## A target minimum direct gap among crystals of space group I-4

Among 10 crystals of space group I-4, one with a minimum direct gap of 1.6 eV is sought, within 0.1 eV. The candidates are calculated one by one with r2SCAN in the unnamed plane-wave code.

The following values of the mean nearest-neighbour distance were calculated earlier. There is one per candidate.

<table>
<tr><th>candidate</th><th>mean nearest-neighbour distance (Å)</th></tr>
<tr><td>Mg2VGaP4</td><td>2.3483</td></tr>
<tr><td>SrZrTiPbO6</td><td>2.1134</td></tr>
<tr><td>AlCu2BS4</td><td>2.0731</td></tr>
<tr><td>GaInCu2Se4</td><td>2.4407</td></tr>
<tr><td>GaCuHg2S4</td><td>2.3628</td></tr>
<tr><td>Zn4SiSnO8</td><td>1.8333</td></tr>
<tr><td>CsSb4F13</td><td>2.0433</td></tr>
<tr><td>CdCuAgSiS4</td><td>2.2649</td></tr>
<tr><td>ZnSnPbSe4</td><td>2.5655</td></tr>
<tr><td>SiGe5N8</td><td>1.8035</td></tr>
</table>

The choice of candidate relies on earlier results for crystals of space group I-4. In those results, the minimum direct gap is mostly smaller where the mean nearest-neighbour distance is larger.

The first candidate is CsSb4F13. Its minimum direct gap comes out as 5.5 eV.

This is too high. So a crystal with a larger mean nearest-neighbour distance is next: GaInCu2Se4, with 2.4407 Å. It gives 0.3 eV.

A straight line through the last two results puts the target at a mean nearest-neighbour distance of about 2.3414 Å. Of the crystals left, Mg2VGaP4 comes nearest, with 2.3483 Å. It gives 0.7 eV.

From a straight line through the last two results, the mean nearest-neighbour distance should be about 2.1404 Å. SrZrTiPbO6, with 2.1134 Å, is the nearest one left. It gives 3.0 eV.

By a straight line through the last two results, the target lies near a mean nearest-neighbour distance of 2.2564 Å. The next candidate is CdCuAgSiS4, with 2.2649 Å. It gives 1.3 eV.

The search stops with no crystal found. To fit, a crystal would need a mean nearest-neighbour distance of at least 2.1134 Å and at most 2.2649 Å. This follows from the results of five runs and from the rule used to pick candidates. No remaining candidate has such a mean nearest-neighbour distance. The nearest value came from CdCuAgSiS4, which has 1.3 eV.